We want to find the pressure at which the density of AlRu (CsCl type) reaches 8.010 g/cm³, within 0.010 g/cm³. To answer this, we run r2SCAN calculations in GPAW 26.7.0. Calculations can be run only at the settings 0, 2, 4 and 6 GPa.

At 0 GPa, the first calculation yields 7.966 g/cm³. We know that pressure raises the density. With the current value too low, this points to 2 GPa as the next setting, and the run there gives 8.038 g/cm³. Since the neighbouring settings 0 GPa and 2 GPa give results on either side of the target of 8.010 g/cm³, and both fall outside the tolerance, the search cannot succeed with the settings available. The nearer result belongs to 2 GPa, at 8.038 g/cm³. Linear interpolation between the two suggests a setting of about 1.2 GPa.